Among 11 crystals that contain tin, one with a longitudinal speed of sound of 6.004 km/s, within 0.100 km/s, was sought. Each candidate was calculated in turn with PET-OMAD-S in UPET 0.3.1.

Each candidate's mean atomic mass, known beforehand, is given in the table below.

| candidate | structure | mean atomic mass (u) |
|---|---|---|
| Zn2SnPbSb2As2 | P1 | 106 |
| Si4GeSn | Cm | 51 |
| Tl2SnSe3 | P-1 | 127 |
| Sn2TeS | R-3m | 99 |
| InAg3Au3Sn | P-6m2 | 144 |
| Ag3Sn | Cu3Au type | 111 |
| Cd2SiSnAs4 | Aem2 | 84 |
| Cu2HgSnSeS3 | Cm | 78 |
| Si2Ge3SnN8 | Pm | 36 |
| ZnSn2Se3 | P-3m1 | 90 |
| Cu5PdSn6 | P-3m1 | 95 |

Earlier results for crystals that contain tin showed that those with a higher mean atomic mass mostly had a lower longitudinal speed of sound. This guided the choice of candidates.

The calculation for Cu5PdSn6, taken first, gave 3.976 km/s.

The result was too low. Next came Si2Ge3SnN8, with a lower mean atomic mass of 36 u, which gave 7.394 km/s.

Drawing a straight line through the last two results gave a mean atomic mass of about 60 u. Si4GeSn, at 51 u, was closest among those left and gave 5.733 km/s.

The search ended without a match. From the results so far and the rule that guided the search, the wanted crystal was expected to have a mean atomic mass between 36 u and 51 u, but none of the untried candidates fell in that range. The closest result was that of Si4GeSn, at 5.733 km/s.